The question is which of 14 crystals of space group I-4m2 has an elastic constant C13 of 132 GPa, within 4 GPa. I calculate the elastic constant C13 with SevenNet-l3i5 in SevenNet, one candidate at a time.

The table below lists the mean nearest-neighbour distance of each candidate from earlier calculations.

\begin{tabular}{lr}
\hline
candidate & mean nearest-neighbour distance (Å) \\
\hline
LaTi2TaO8 & 1.90 \\
ZrHfGe2O8 & 1.83 \\
LaTa2CuO7 & 2.04 \\
Si2Sn3C & 2.44 \\
Al5In2Sb7 & 2.73 \\
CdHg4Te5 & 2.88 \\
YSc2InN4 & 2.27 \\
GdFeCoGe2 & 2.50 \\
Zn3Te2S & 2.54 \\
Si9Sn & 2.40 \\
HfTiSiGeO8 & 1.76 \\
YSc2Ga2N5 & 2.08 \\
HfVNiSi2 & 2.45 \\
HfSi2SnO8 & 1.72 \\
\hline
\end{tabular}

Earlier results for crystals of space group I-4m2 show that those with a larger mean nearest-neighbour distance mostly have a lower elastic constant C13, and I use that to guide the choice. My first calculation is for YSc2InN4 and gives 113 GPa. The value is too low. Next is YSc2Ga2N5, with a smaller mean nearest-neighbour distance of 2.08 Å, and it gives 127 GPa. A straight line through the last two results puts the target at a mean nearest-neighbour distance of about 2.01 Å. Of the crystals left, LaTa2CuO7 comes nearest (2.04 Å), and it gives 78 GPa. LaTa2CuO7 breaks the rule of thumb and lands further from the target. The mean nearest-neighbour distance is only part of it. Since the result lies below the target, I pick HfTiSiGeO8, whose mean nearest-neighbour distance is smaller at 1.76 Å. It gives 153 GPa. From the last two results, a straight line gives about 1.84 Å for the mean nearest-neighbour distance. I take ZrHfGe2O8 (1.83 Å), the nearest candidate left, and get 134 GPa. That is within the tolerance, so this is the crystal the search was for.